Here, PBE calculations in Quantum ESPRESSO 7.5 locate the share of Cl replaced by Br that gives Au4N3Cl3 (C2) a formation energy of 0.8482 eV/atom to within 0.0030 eV/atom. Only the settings 0, 33.3, 66.7 and 100 % are available for this search.

The first run, at 100 %, gives 0.8632 eV/atom. The first result, from a setting at the end of the range, lies above the target. The remaining settings all lie on one side, and the search picks 33.3 % from them. This run returns 0.8120 eV/atom. A linear estimate from the last two runs puts the target near 80 %. The run at 66.7 %, the closest setting available, gives 0.8470 eV/atom. This lies within the tolerance, so the search stops here.